The question for SiS2 (I-42d) is at which share of S replaced by Se its Debye temperature reaches 316.90 K, within 9.00 K. We answer it with PBE calculations in GPAW. Keep in mind that the calculations can only be done at 0, 25, 50, 75 and 100 %.

The first run, at 75 %, gives 234.22 K. Too low so far. One run is not enough to know which way to go, so a second one at 25 % follows, giving 291.90 K. The straight line through the two most recent runs hits the target around 3 %. At 0 %, the nearest available setting, we get 335.77 K. Between 0 % and 25 % the result crosses 316.90 K, but there is no setting in between, and neither end is close enough. We report 0 %, which gives 335.77 K. A linear estimate places the target near 11 %.